We search for the thickness of a film with (010) faces that brings the minimum direct gap of SrW2O6 (C2/m) to 1.388 eV, with a tolerance of 0.030 eV. Each run uses LDA in SIESTA 5.4.2. The calculations can be set up for the following settings and no others: 4.4, 8.8, 13.2 and 17.6 Å.

At 8.8 Å, the first calculation yields 1.630 eV. Too high, but a single point does not tell the direction. The second run, at 4.4 Å, gives 2.781 eV.

The last step went the wrong way. The next run, on the other side at 13.2 Å, gives 1.386 eV. The result lies within the tolerance, and the target of 1.388 eV is met after three runs.